# Screening of crystals that contain tellurium for a given band gap

The goal is a crystal with a band gap of 1.153 eV, within 0.100 eV. The candidates are 14 crystals that contain tellurium. We compute them one after another with HSE06 in VASP. The geometries come from an earlier relaxation with LDA.

Each candidate is listed with its known mean atomic mass.

```json
[
  {"candidate": "HgTe", "structure": "rock salt", "mean atomic mass (u)": 164.1},
  {"candidate": "Na2Te", "structure": "antifluorite", "mean atomic mass (u)": 57.9},
  {"candidate": "CdTe", "structure": "rock salt", "mean atomic mass (u)": 120.0},
  {"candidate": "Au2HgSiTe4", "structure": "I-42m", "mean atomic mass (u)": 141.6},
  {"candidate": "Zr6TiTe2", "structure": "P-62m", "mean atomic mass (u)": 94.5},
  {"candidate": "Ge2SnTe2Se", "structure": "P3m1", "mean atomic mass (u)": 99.7},
  {"candidate": "Zn3Te2Se", "structure": "P3m1", "mean atomic mass (u)": 88.4},
  {"candidate": "ZnCdTeSe", "structure": "R3m", "mean atomic mass (u)": 96.1},
  {"candidate": "KTlTeCl6", "structure": "F-43m", "mean atomic mass (u)": 64.9},
  {"candidate": "Tl2TeCl6", "structure": "Fm-3m", "mean atomic mass (u)": 83.2},
  {"candidate": "Cd3HgTe3S", "structure": "R3m", "mean atomic mass (u)": 119.1},
  {"candidate": "HgCdTe2", "structure": "P-4m2", "mean atomic mass (u)": 142.1},
  {"candidate": "TlTe", "structure": "I4/mcm", "mean atomic mass (u)": 166.0},
  {"candidate": "ZnTe", "structure": "rock salt", "mean atomic mass (u)": 96.5}
]
```

Among crystals that contain tellurium, those with a higher mean atomic mass mostly have a smaller band gap, according to earlier results. The search uses this trend.

Our first candidate, ZnTe, yields 0.000 eV. The result undershoots. A lower mean atomic mass should help, so we take Na2Te (57.9 u). It returns 3.050 eV. By a linear estimate, the target corresponds to a mean atomic mass of about 81.9 u. Tl2TeCl6, at 83.2 u, is the nearest remaining choice. It yields 3.090 eV. Against the rule of thumb, Tl2TeCl6 increases the distance to the target. The mean atomic mass is thus not all that counts. Since the value is above the target, we try ZnCdTeSe, with a higher mean atomic mass of 96.1 u. This gives 1.095 eV. The target, 1.153 eV, is thus met by this crystal. In total the search took four runs.